# A target effective electron mass in crystals that contain carbon

Here's the question. We have 12 crystals that contain carbon. Which one has an effective electron mass of 0.348 mₑ, within 0.030 mₑ? We calculate the effective electron mass with PBE in VASP 6.6.1, one candidate at a time.

Earlier calculations gave the band gap for every candidate. The table lists them.

<table>
<tr><th>candidate</th><th>structure</th><th>band gap (eV)</th></tr>
<tr><td>Si3SnC4</td><td>P-43m</td><td>1.75</td></tr>
<tr><td>BaCO3</td><td>Pnma</td><td>4.31</td></tr>
<tr><td>NaLi2C3N3O3</td><td>Cm</td><td>4.66</td></tr>
<tr><td>Si16Ge3C</td><td>P1</td><td>0.35</td></tr>
<tr><td>Na2PtC2</td><td>P-3m1</td><td>0.30</td></tr>
<tr><td>Y3C2I</td><td>P-3m1</td><td>0.34</td></tr>
<tr><td>BaCSNCl</td><td>P2_1/m</td><td>4.14</td></tr>
<tr><td>Ag2CO3</td><td>C2/c</td><td>1.48</td></tr>
<tr><td>Si5C3</td><td>C2/c</td><td>0.42</td></tr>
<tr><td>MgSnC2N4</td><td>C2/m</td><td>0.52</td></tr>
<tr><td>KCaCO3F</td><td>P-6m2</td><td>4.35</td></tr>
<tr><td>MgZrSeC</td><td>P3m1</td><td>0.98</td></tr>
</table>

For crystals that contain carbon, a larger band gap mostly goes with a larger effective electron mass. That is what earlier results show. So it guides our choice.

1. First candidate: BaCSNCl. Result: 1.306 mₑ.
2. That's above the target. We go for a smaller band gap: Na2PtC2, with 0.30 eV. Result: 0.141 mₑ.
3. A linear estimate from the last two results says: band gap near 0.98 eV. The nearest candidate left is MgZrSeC, with 0.98 eV. Result: 0.975 mₑ.
4. The straight line through the last two results hits the target near 0.47 eV in band gap. Of the crystals left, Si5C3 is nearest, with 0.42 eV. It comes out at 0.289 mₑ.
5. From the last two points, a straight line gives a band gap of roughly 0.47 eV. MgSnC2N4 is closest among the rest, at 0.52 eV. We get 0.346 mₑ.

That is close enough to 0.348 mₑ. We are done after five runs.